The question was at which pressure the minimum direct gap of ZnSnO2 (P4mm) reaches 1.766 eV, within 0.020 eV. It was answered by calculations with r2SCAN+rVV10 in VASP. Calculations are restricted to the settings 0, 1.5, 3, 4.5 and 6 GPa, and no others can be run.

The search was started at 0 GPa, where 2.127 eV was obtained. Since the first run already used an extreme setting and its value came out too high, the search could only continue in one direction. The next run was made at 3 GPa, which gave 1.854 eV.

From a straight line through the last two runs, the target is expected at about 4.0 GPa. The closest available setting is 4.5 GPa, and it gave 1.776 eV. This agrees with the target of 1.766 eV within the tolerance. In total, three runs were made.